At which strain along [110] under uniaxial stress does the transverse strain of LiAg (CsCl type) equal 0.3 %, within 0.1 %? Calculations with PBEsol in VASP settle it. Only -2, -1, +1 and +2 % can be used. Other settings are not available for runs.

The opening run uses +1 %. It yields -0.3 %. The value so far is too low. It is known that a crystal that is stretched in one direction usually shrinks across it. The next setting is therefore -2 %. It gives 0.9 %.

The last two runs suggest, on a straight line, a setting of about -0.5 %. The nearest available one is -1 %. At -1 %, the value is 0.4 %. That is close enough to 0.3 %. No further runs are needed.